Target: lattice parameter c of Ga2TeSe (P-6m2) equal to 16.5226 Å within 0.0200 Å, varying share of Ga replaced by Al. Method LDA, code GPAW 26.7.0. Only 0, 25, 50, 75 and 100 % can be run, and nothing in between.

I began at 0 % and got 16.0585 Å. Result of the first run is too low, and it was taken at the outermost setting. The search therefore continues on the only side left, with 25 %, giving 16.1504 Å. Right direction, too short. Going further, to 50 %, gives 16.2560 Å. That step went the right way but not far enough, so next is 75 %: 16.3864 Å. The change was in the right direction but too small. A run at 100 % gives 16.5146 Å. That is close enough to 16.5226 Å to be within the tolerance, so no further runs are needed.